For GeSn (zinc blende) we are looking for the share of Ge replaced by P that gives a lattice parameter a of 6.1017 Å, with a tolerance of 0.0005 Å. The calculations use PET-OMAD-S in UPET. Keep in mind that runs are possible only at 0, 6.25, 12.5 and 25 %, and at no other setting.

The first run is at 25 %, and it gives 6.0989 Å. Starting at the edge of the available settings gave a value below what we want. Nothing lies past that edge, so the search can only continue inward, with 12.5 %. That run gives 6.1020 Å.

This is close enough to 6.1017 Å, and we can stop after two runs. For the record, an interpolation between runs puts exactly 6.1017 Å at roughly 13.71 %.